We want the biaxial strain in the (11-20) plane at which Mg2Zn3CdSe6 (P3m1) has a volume per atom of 24.58 Å³, give or take 0.01 Å³. I used CHGNet 0.3.0+D3(BJ) in the chgnet package to find it. The settings available to me are -1, -0.5, 0, +0.5 and +1 %, and nothing in between.

The first run, at 0 %, gives 24.66 Å³. Right now the value is too high. Since stretching a crystal usually gives it more volume, I moved to -1 %. The value there is 24.51 Å³. A straight line through the last two runs reaches the target at about -0.53 %. The nearest available setting is -0.5 %, which gives 24.58 Å³. That is close enough to the target of 24.58 Å³, and I stopped there.